**Finding the thickness of a film with (100) faces that sets the density of states near the Fermi level of ZrVNi4 (C2/m)**

Which thickness of a film with (100) faces gives ZrVNi4 (C2/m) a density of states near the Fermi level of 1.50 states/eV per atom, within 0.04 states/eV per atom? Runs with LDA in CP2K are used to find it. The crystal structures were relaxed with PBEsol before these calculations. Runs are available only at 3.9, 7.8, 11.7 and 15.5 Å.

The search starts at 7.8 Å. The result is 0.97 states/eV per atom. This is too low. One run does not show which way to go, so a second run is made at 11.7 Å. It gives 0.80 states/eV per atom. The step went the wrong way, so the search turns back. The run at 3.9 Å gives 1.51 states/eV per atom. This is within the tolerance of the target, so the search stops.